Using VASP with r2SCAN, I determine which of 10 crystals that contain scandium has a formation energy of -2.77 eV/atom, to within 0.09 eV/atom, by calculating one candidate after another.

Known values of the mean nearest-neighbour distance, from earlier calculations, for each candidate:

```
candidate       structure  mean nearest-neighbour distance (Å)
Sc2Al3InCu3O12         Cm                               1.9183
ScGaIn2N4           I-4m2                               2.1789
Y2ScAl8InN12           Cm                               1.9353
Sc6AlIn3N10          Amm2                               2.1963
YSc2AlN4             Pmmm                               2.1823
Sc2Zr4GaTe2          Amm2                               2.8504
YSc3In4N8            P3m1                               2.1400
ScAl2In3N6           P2/m                               2.1745
ScAl3O6                R3                               1.8830
YSc2Al3N6            P2/m                               2.0478
```

Earlier results for crystals that contain scandium show that those with a larger mean nearest-neighbour distance mostly have a higher formation energy. I use this to guide the choice of the next candidate. I start with ScAl3O6. Its formation energy comes out as -3.45 eV/atom. The last value is too low. I continue with YSc2Al3N6, whose mean nearest-neighbour distance of 2.0478 Å is larger, and get -1.53 eV/atom. The linear estimate points to a mean nearest-neighbour distance of about 1.9414 Å. I take Y2ScAl8InN12, whose mean nearest-neighbour distance of 1.9353 Å is nearest among the remaining ones, and get -1.58 eV/atom. Since the result exceeds the target, I choose Sc2Al3InCu3O12, with a smaller mean nearest-neighbour distance of 1.9183 Å. It yields -2.46 eV/atom. After four runs I end the search here. By the results so far and the rule I followed, the mean nearest-neighbour distance of the wanted crystal should lie between 1.8830 Å and 1.9183 Å. None of the remaining candidates has a value in that range. The nearest I came was -2.46 eV/atom, for Sc2Al3InCu3O12.